Which of 15 crystals that contain tin has a formation energy of -0.819 eV/atom, within 0.100 eV/atom? The formation energy is calculated with MACE-MPA-0 in MACE, one candidate at a time.

Earlier calculations give the following volume per atom for each of the candidates.

```
candidate,structure,volume per atom (Å³)
GeSnSb2Se5,Cm,28.9
Ti4Zn3SnO12,Im-3,10.8
CaCdSnH2,P3m1,18.0
SnCO4,P321,14.5
Au2PdSn,P-6m2,21.8
CdSnS3,R-3,22.7
Si4Ge4SnC,R3m,20.7
La2HgSnO6,P4/mmm,14.9
Ge4SnPb3,Pmm2,31.2
HfSiSnO6,P222_1,20.2
ZrSiGeSnO8,I-4,10.6
MgZnSn2O6,R3,11.8
In5Au3Sn3Sb,Amm2,27.1
Li4ZnAg2Sn,R3m,16.9
Nd2HgSnO6,P4/mmm,14.8
```

The search is guided by earlier results for crystals that contain tin, in which those with a larger volume per atom mostly also have a higher formation energy.

For the first candidate, Ge4SnPb3, the calculated formation energy is 0.199 eV/atom.

With the value too high, a candidate with a smaller volume per atom follows. In5Au3Sn3Sb, whose volume per atom is 27.1 Å³, gives -0.121 eV/atom.

The last two results, joined by a straight line, point to a volume per atom of about 18.2 Å³. Running CaCdSnH2 (18.0 Å³), the nearest remaining, gives -0.221 eV/atom.

This is too high, so a crystal with a smaller volume per atom is next: SnCO4, whose volume per atom is 14.5 Å³. It gives -0.873 eV/atom.

The search ends here, as this crystal is the one that was looked for.